# Looking through crystals of space group Pmn2_1 for the target mean nearest-neighbour distance

Task: among 11 crystals of space group Pmn2_1, locate one whose mean nearest-neighbour distance lies within 0.030 Å of 1.920 Å. Each candidate gets its own MACE-MPA-0 calculation in MACE.

The table below gives the mean atomic mass, known in advance, for each candidate.

| candidate | mean atomic mass (u) |
|---|---|
| VWO5 | 44.97 |
| TiRuSi2 | 51.28 |
| Ga2SeS | 62.62 |
| Ni4SiGe | 55.91 |
| GaNi2Bi | 99.02 |
| HfSiO4 | 45.10 |
| MnCoTeC | 63.37 |
| Ga6BiSbAs4 | 87.40 |
| Al2SbAs | 62.66 |
| YTi2AuO6 | 47.76 |
| VFeAs2 | 64.16 |

Earlier results for crystals of space group Pmn2_1 show that those with a higher mean atomic mass mostly have a larger mean nearest-neighbour distance. This guides the choice of candidates.

Starting candidate GaNi2Bi. Result: 2.524 Å. The result lies above the target. Next is VFeAs2, whose mean atomic mass is lower (64.16 u), and it yields 2.408 Å. We need a lower value and turn to VWO5, with a lower mean atomic mass of 44.97 u. It returns 1.837 Å. From the last two results, a straight line places the target at a mean atomic mass of about 47.76 u. YTi2AuO6, with 47.76 u, lies closest and yields 1.960 Å. That is too high, so we move to a crystal with a lower mean atomic mass: HfSiO4, at 45.10 u. It gives 1.868 Å. End of search: five runs give no match. Going by the rule and the results, the wanted crystal needs a mean atomic mass from 45.10 u to 47.76 u. The remaining candidates all lie outside that window, and YTi2AuO6 comes closest with 1.960 Å.